Sought here is the pressure that gives ScAl3 (Cu3Au type) a density of 3.57 g/cm³ within 0.03 g/cm³. The values come from PBE in GPAW. At settings other than 0, 5, 10, 15 and 20 GPa, no runs can be done.

A first calculation at 15 GPa returns 3.45 g/cm³.

Next is 20 GPa, chosen because pressure raises the density and the value so far is too low. It gives 3.56 g/cm³.

This falls within the tolerance, so the search for 3.57 g/cm³ ends with two runs.